Using LAK in VASP, we search for the pressure at which the minimum direct gap of InAgSe2 (I-42d) equals 0.807 eV within 0.009 eV. Before these calculations, all structures had been relaxed with PBEsol. Runs are possible only at 0, 1.5, 3 and 6 GPa.

We start at 0 GPa and obtain 0.708 eV. Since the first run, at an extreme setting, came out too low, settings on only one side are left. Next: 3 GPa, giving 0.811 eV. The result meets the target of 0.807 eV within tolerance, and the search is complete. Interpolated between runs, exactly 0.807 eV corresponds to about 2.88 GPa.